# Finding the biaxial strain in the (010) plane that sets the volume per atom of NiPt3Si3Ge (Pm)

The task is to find the biaxial strain in the (010) plane at which NiPt3Si3Ge (Pm) has a volume per atom of 14.785 Å³, within 0.020 Å³. Each trial is a PET-OMat-S calculation in UPET. We are restricted to the settings -3.6, -2.4, -1.2 and 0 %, since runs are possible at these and at no others.

Starting at 0 %, the result is 14.924 Å³. As the current value is too high and stretching a crystal usually gives it more volume, the search moves to −1.2 %. This gives 14.796 Å³. The value is now close enough to 14.785 Å³, and no further runs are needed.